Thickness of a film with (110) faces required for a target density of states near the Fermi level of WSiGe (I4mm)

The thickness of a film with (110) faces is sought at which WSiGe (I4mm) has a density of states near the Fermi level of 0.566 states/eV per atom within 0.020 states/eV per atom. Each run is a rev-vdW-DF2 calculation in CP2K. The choice of setting is restricted to 4.6, 9.2, 13.8 and 18.4 Å.

Starting at 9.2 Å gives 0.617 states/eV per atom.

The result exceeds the target, and one run cannot show the way, so a run at 13.8 Å follows. It yields 0.570 states/eV per atom.

The result is within the tolerance, so the search stops here, after two runs.